I looked for the biaxial strain in the (100) plane at which the band gap of CdCu2SiTe4 (I-42m) comes to 1.250 eV, within 0.010 eV, using HSE06 in VASP 6.6.1. Settings other than -4.5, -3, -1.5 and 0 % cannot be run.

Starting at -1.5 % gives 1.274 eV. Too high. One point does not tell which way to move, so the next run is at -3 % and gives 1.219 eV. There is no setting that meets 1.250 eV within the tolerance. The results for the neighbouring settings -3 % and -1.5 % lie on either side of it, and neither is close enough. -1.5 % is the closer one, at 1.274 eV. Joining the two results with a straight line gives about -2.2 % for the target.